Question: at which biaxial strain in its plane does the minimum direct gap of Pd2TeSeS2 (single layer) reach 2.87 eV, within 0.01 eV? Calculations with PBE0@PBE in GPAW are used to answer it. Structural relaxation was done in advance, with PBE. Only the settings -1, 0, +1 and +2 % are accessible to the calculations.

Run 1 is made at 0 %. Result: 3.03 eV. This is above the target. One run does not show which direction lowers the value, so a second run is made at +2 %. It gives 2.87 eV. With this result inside the tolerance of the target, the search is complete.